## Searching crystals of four elements for a chosen phonon-limited resistivity at 300 K

Our task is to find a crystal. It should have a phonon-limited resistivity at 300 K of 8.1 μΩ cm, within 1.0 μΩ cm. The candidates are 11 crystals of four elements, and we calculate them one by one with PBEsol in the unnamed plane-wave code. The next table shows one known value per candidate. It is the Drude plasma energy, taken from earlier calculations.

| candidate | Drude plasma energy (eV) |
|---|---|
| Hf2NbC2N (P3m1) | 4.82 |
| TiTaCN (P3m1) | 4.07 |
| InAuPdSb (P3m1) | 5.93 |
| ZrHf2CN2 (P-3m1) | 7.31 |
| CuPdSnSb (P3m1) | 6.96 |
| Hf2TiC2N (P3m1) | 5.02 |
| InCuAuSn (P3m1) | 7.32 |
| InAuPtSn (P3m1) | 7.04 |
| ZrHf2CN2 (Imm2) | 7.07 |
| TiIrWMo (F-43m) | 4.37 |
| Al3NiPtRu (P4mm) | 5.22 |

For crystals of four elements, a higher Drude plasma energy mostly goes with a lower phonon-limited resistivity at 300 K. Earlier results show this. It helps us pick the next candidate.

1. We start with CuPdSnSb. The calculation gives 10.7 μΩ cm.
2. This result is too high. So we pick a crystal with a higher Drude plasma energy. We choose ZrHf2CN2 (P-3m1), whose Drude plasma energy is 7.31 eV. It gives 13.2 μΩ cm.
3. Here the rule of thumb fails. ZrHf2CN2 (P-3m1) moved us away from the target. The Drude plasma energy does not explain everything. We continue. Being too high, the result led to the choice of InCuAuSn, a crystal with a higher Drude plasma energy of 7.32 eV, which yielded 7.8 μΩ cm.

That is a match. The crystal meets the target of 8.1 μΩ cm, and the search ends after three runs.